Question: which share of As replaced by P gives AlAsO4 (I-4) a density of 2.072 g/cm³, within 0.030 g/cm³? It is answered by runs with MACE-MPA-0 in MACE 0.3.16. Only the following settings are available: 0, 25, 50, 75 and 100 %.

Run one is made at 0 % and gives 2.608 g/cm³. At the outermost setting the value was already too high. The remaining settings therefore all lie on one side, and 50 % comes next, giving 2.357 g/cm³. Not far enough yet, so the search continues past the last setting to 100 %, with 2.060 g/cm³. This is within the tolerance, so the search ends here.